# Finding a crystal with a wanted effective electron mass among crystals of three elements

In this example, the question is which of 14 crystals of three elements has an effective electron mass of 0.64 mₑ, within 0.04 mₑ. We calculate the effective electron mass for one candidate at a time, using r2SCAN in the unnamed plane-wave code.

Here is the band gap of every candidate, taken from earlier calculations:

```
candidate,structure,band gap (eV)
Li8S3O,Pm-3m,3.55
Ag2SiTe3,Cmc2_1,0.82
SrMgO2,Pnma,4.38
ZnHgSe2,Pmn2_1,0.34
Sr2In2O5,Ima2,1.47
Cu2PbO2,I4_1/amd,0.92
Ge5SnN8,R-3m,1.81
MgZn5S6,Pmm2,2.85
CaMg3Se4,Cm,3.19
SrNb6O16,Amm2,2.20
Lu3AlO6,R-3,4.96
AgBF4,Cmcm,3.67
Rb3W2Cl9,P6_3/mmc,1.39
LuTaO4,Pmn2_1,4.87
```

For crystals of three elements, earlier results show a common pattern: when the band gap is larger, the effective electron mass is mostly larger as well. Let's use that to pick candidates.

To start, we calculate MgZn5S6 and obtain 0.21 mₑ. This is too low, so a crystal with a larger band gap is taken next: CaMg3Se4, with 3.19 eV. It gives 0.24 mₑ. That falls short, so the next candidate is AgBF4, with a larger band gap of 3.67 eV. Its result is 0.64 mₑ. This crystal matches the target, which ends the search after three runs.